Goal: among 10 crystals that contain tin, find one with an effective electron mass of 0.24 mₑ, within 0.01 mₑ. Effective electron mass is calculated one candidate at a time with r2SCAN in GPAW.

For each candidate, minimum direct gap is already known from earlier calculations:

\begin{tabular}{lr}
\hline
candidate & minimum direct gap (eV) \\
\hline
Sr2ZrSnO6 (I4/m) & 4.8 \\
HfSnO4 (Cc) & 4.5 \\
HfTiSn2S8 (C2/m) & 0.5 \\
Si2SnN4 (Imma) & 2.3 \\
HfSi2SnO8 (Immm) & 3.5 \\
CsKSnH6O6 (R3) & 4.4 \\
Hf2GeSnO8 (Cm) & 3.4 \\
GeSnTeSe (R3m) & 0.6 \\
Zn2SnO4 (Imma) & 1.6 \\
K2SnBr6 (Fm-3m) & 1.6 \\
\hline
\end{tabular}

Earlier results on crystals that contain tin show a trend: where minimum direct gap is larger, effective electron mass is mostly larger. Candidates are chosen with this in mind.

Run 1, K2SnBr6: 0.34 mₑ. The result is above target, so GeSnTeSe, with a smaller minimum direct gap of 0.6 eV, is next. It gives 0.24 mₑ. That matches the target of 0.24 mₑ, so this crystal is the answer. Search closed after two runs.